Which of 10 crystals of space group Fm-3m has a Fermi velocity of 5.99 ×10⁵ m/s, within 0.20 ×10⁵ m/s? I worked through them one at a time with PBEsol calculations in GPAW.

Here is the mean nearest-neighbour distance for each candidate, taken from earlier calculations:

| candidate | mean nearest-neighbour distance (Å) |
|---|---|
| CaMg3 | 3.2082 |
| YSn3 | 3.2531 |
| Li3Cd | 2.8507 |
| Nb3Mo | 2.7944 |
| Fe3Ge | 2.4492 |
| Fe3Sn | 2.5670 |
| GaRu3 | 2.6089 |
| NaLi3 | 3.1657 |
| Cu3Sn | 2.6253 |
| Fe3Pb | 2.6175 |

Among crystals of space group Fm-3m, a larger mean nearest-neighbour distance has mostly gone with a higher Fermi velocity in earlier results. I relied on that when picking candidates.

The first candidate is Fe3Pb, and its Fermi velocity comes out as 3.31 ×10⁵ m/s. That is too low. The next candidate has a larger mean nearest-neighbour distance. It is Li3Cd, at 2.8507 Å, and it gives 7.84 ×10⁵ m/s. A linear estimate from the last two results gives a mean nearest-neighbour distance of roughly 2.7555 Å, so I went with Nb3Mo (2.7944 Å), the closest left, and got 5.91 ×10⁵ m/s. That matches 5.99 ×10⁵ m/s, so this is the crystal I was after, found in three runs.